For TiNb3N4 (Imm2), we look for the share of N replaced by C at which the density of states near the Fermi level equals 0.41 states/eV per atom within 0.01 states/eV per atom. Each run uses r2SCAN+D3(BJ) in the unnamed code. The geometries rest on r2SCAN, with which we relax each crystal before the calculations reported here. Our calculations admit no settings other than 0, 5, 12.5 and 25 %.

The search opens with a run at 12.5 %. It yields 0.45 states/eV per atom.
This value is too high, and one run does not tell us which way to go, so we add a second run at 25 %. It gives 0.49 states/eV per atom.
Since the last change leads the wrong way, the next run goes to 0 % on the other side. It yields 0.37 states/eV per atom.
A straight line through the two latest runs meets the target near 8.3 %. The closest setting on offer is 5 %. It returns 0.40 states/eV per atom.
This lies within the tolerance, and the search ends after four runs.